This memo reports a search among 13 crystals of three elements for one with a minimum direct gap of 2.94 eV, to within 0.10 eV. Candidates are calculated one after another with r2SCAN using the unnamed plane-wave code.

From earlier calculations, the formation energy of each candidate is:

```
candidate     structure  formation energy (eV/atom)
Si4Ge5Sn          I-4m2                      0.0520
Zr2GeO6           P-3m1                     −2.7753
ZnGeAs2           I-42d                     −0.2322
Be4S3O            P-43m                     −1.4764
ZrSO             P4/nmm                     −2.7869
KSn2Cl5          I4/mcm                     −1.4452
Ga3AsN2          Cmc2_1                     −0.4041
Zr2N2O           I4/mmm                     −2.3576
ZrCoBi     half-Heusler                     −0.4340
In2CdF4          I4/mmm                     −1.9843
In2Sn3O6         I4/mmm                     −1.1108
TaAsO4             Pnna                     −2.2800
AgAuO              Cmme                     −0.1219
```

Guided by earlier results for crystals of three elements, where a higher formation energy mostly came with a smaller minimum direct gap, the search picks candidates accordingly. TaAsO4 was calculated first and gives 3.37 eV. The value is above target. A higher formation energy should help, so In2CdF4 (formation energy −1.9843 eV/atom) was run next and gives 2.93 eV. Since this crystal fits, the search stops after two runs.